## Search over biaxial strain in the (0001) plane for a prescribed mean nearest-neighbour distance of Sc3Ga2InN6 (P3m1)

The biaxial strain in the (0001) plane is varied until the mean nearest-neighbour distance of Sc3Ga2InN6 (P3m1) equals 2.1597 Å to within 0.0020 Å. Each run is a calculation with PET-OMat-S+D3(BJ) in UPET 0.3.1. The set of admissible settings is restricted to -3.6, -2.4, -1.2 and 0 %.

The search begins at -1.2 %, where the result is 2.1875 Å. With the value too high, the relation that stretching a crystal usually moves its atoms apart determines the side on which to continue. The run at -2.4 % returns 2.1736 Å. Fitting a straight line to the two most recent runs gives an estimate of about -3.6 %. The nearest setting that can be used is -3.6 %, where the result is 2.1599 Å. The result matches the target within the tolerance, and the workflow stops after three runs.